We look among 9 crystals of space group P3m1 that contain oxygen for one with a band gap of 3.2 eV, within 0.1 eV. The band gap is calculated with mBJ in VASP, one candidate after another. The geometries entering these calculations come from an earlier relaxation with PBE.

The known values of the mean atomic mass for all candidates are collected in the table below.

| candidate | mean atomic mass (u) |
|---|---|
| MgBeO2 | 16.33 |
| MgZn7O8 | 38.12 |
| MgZn5O6 | 37.27 |
| Zn3CdO4 | 46.57 |
| ZnBeO2 | 26.60 |
| MgNiO2 | 28.75 |
| KNa2Nb3O9 | 33.85 |
| Zn5CdO6 | 44.61 |
| CuBiO2 | 76.13 |

Earlier results for crystals of space group P3m1 that contain oxygen show that those with a higher mean atomic mass mostly have a smaller band gap. We use this to guide the choice among the candidates. Starting with CuBiO2, we obtain a band gap of 1.0 eV. To raise the value, the next candidate is Zn3CdO4, with a lower mean atomic mass, namely 46.57 u. Its result is 1.8 eV. The result lies below the target, and we therefore turn to a crystal with a lower mean atomic mass: KNa2Nb3O9, whose mean atomic mass is 33.85 u. It gives 3.2 eV. This is close enough to the target of 3.2 eV, so this is the crystal we set out to find.